**Screening crystals that contain oxygen by density**

Looking among 10 crystals that contain oxygen for a density of 10.07 g/cm³ within 0.30 g/cm³. Density is calculated for one candidate at a time, with revTPSS in VASP 6.6.1. Known mean atomic mass of the candidates:

| candidate | structure | mean atomic mass (u) |
|---|---|---|
| SiGeO4 | Cmmm | 27 |
| HfO2 | P4_2/nmc | 70 |
| Mg2ZnCdS2O2 | Pm | 40 |
| LiAgB2O4 | I-4 | 25 |
| TiO2 | I4_1/amd | 27 |
| ZrO2 | Pnma | 41 |
| MgCdO2 | P4/mmm | 42 |
| TiO2 | P4_2/mnm | 27 |
| Yb4SO3 | Pm-3m | 97 |
| TiGe2SnO6 | P4/mmm | 41 |

For crystals that contain oxygen, earlier results link a higher mean atomic mass mostly to a higher density, which guides the next choice.

1. First candidate: Mg2ZnCdS2O2, density 3.90 g/cm³.
2. The value lies below the target, and a candidate with a higher mean atomic mass is taken: Yb4SO3 (97 u), which gives 10.28 g/cm³.

This crystal meets the target of 10.07 g/cm³ within tolerance. Search ends.